The task is to find, among 13 crystals that contain selenium, a crystal whose Fermi velocity is 3.799 ×10⁵ m/s, with a tolerance of 0.400 ×10⁵ m/s. Each candidate is calculated in turn using LDA in GPAW. Earlier calculations give the mean nearest-neighbour distance for every candidate, as set out in the following table.

```
candidate  structure  mean nearest-neighbour distance (Å)
InSe          I4/mmm                                2.635
LaSe       rock salt                                2.990
TiSe2      CdI2 type                                2.512
MgCuSe2        P-6m2                                2.481
SnTeSe           R3m                                2.895
GaCuSe2       P4/mmm                                2.568
SeS           P4/mmm                                2.610
AgSe3         P4/mmm                                2.568
NbSe2      CdI2 type                                2.570
AuSe            C2/m                                2.475
TeSe3         P4/mmm                                2.847
Ni2TeSe         P4mm                                2.358
VSe2       CdI2 type                                2.441
```

For crystals that contain selenium, previous results indicate that the Fermi velocity is mostly higher where the mean nearest-neighbour distance is larger. The search makes use of this when choosing the next crystal. The search begins with SnTeSe, for which the calculation gives 6.890 ×10⁵ m/s. That is too high, so the next candidate is a crystal with a smaller mean nearest-neighbour distance: TeSe3, whose mean nearest-neighbour distance is 2.847 Å. It gives 12.830 ×10⁵ m/s. This goes against the rule of thumb: TeSe3 lies further from the target than before. Mean nearest-neighbour distance is therefore not all that matters, and we carry on. As the result lies above the target, the next choice is Ni2TeSe, with a smaller mean nearest-neighbour distance of 2.358 Å. It gives 3.875 ×10⁵ m/s. The result fits the target, so this is the crystal in question. In all, three runs were made.